## Finding a crystal with a chosen ionisation energy among films that contain aluminium

We want a crystal with an ionisation energy of 6.8 eV, give or take 0.1 eV, from a set of 10 films that contain aluminium. Each candidate gets its own HSE06@PBE calculation in GPAW. The structures come from an earlier relaxation with PBEsol.

Here is the band gap of each candidate, from earlier calculations.

| candidate | crystal structure | film | band gap (eV) |
|---|---|---|---|
| LiAlS2(11-20) | P3m1 | 11.3 Å | 3.505 |
| AlN(11-20) | wurtzite | 6.2 Å | 4.088 |
| Al8In2O15(0001) | – | 11 Å, In at the surface | 3.686 |
| AlHO2(001) | Pa-3 | 7.1 Å | 5.778 |
| Al2GaSb3(100) | Imm2 | 8.7 Å | 1.214 |
| Al2InAs3(11-20) | P3m1 | 4.1 Å | 2.461 |
| AlBN2(010) | Cm | 5.4 Å | 3.340 |
| AlIn2As3(010) | Imm2 | 6.3 Å | 0.991 |
| LiAlO2(001) | P4_12_12 | 4.7 Å | 5.115 |
| AlSb(10-10) | wurtzite | 11.3 Å | 1.576 |

Earlier results for films that contain aluminium show that those with a larger band gap mostly have a higher ionisation energy. We use this to choose the next candidate. The first candidate is AlIn2As3(010). Its ionisation energy comes out at 5.3 eV. The result is too low. We move to AlBN2(010), whose band gap is larger at 3.340 eV, and get 5.9 eV. The value falls short, so we pick LiAlO2(001), with a larger band gap of 5.115 eV. Its result is 7.4 eV. By a linear estimate, the target needs a band gap of about 4.405 eV. Among the remaining crystals, AlN(11-20) is closest at 4.088 eV. Its result is 6.8 eV. This crystal meets the target, and we stop.